Target: a mean nearest-neighbour distance of 2.5123 Å for Cu (fcc), within 0.0020 Å, set by pressure. Runs use PET-OMAD-S in UPET 0.3.1. Calculations are available only at 0, 1.5, 3 and 6 GPa.

Starting at 0 GPa gives 2.5202 Å. The value so far is too high. Since pressure usually brings the atoms closer together, the next setting is 1.5 GPa, which gives 2.5121 Å.

The result is within the tolerance, so the search stops here, after two runs. Between the runs, interpolation gives 2.5123 Å at about 1.46 GPa.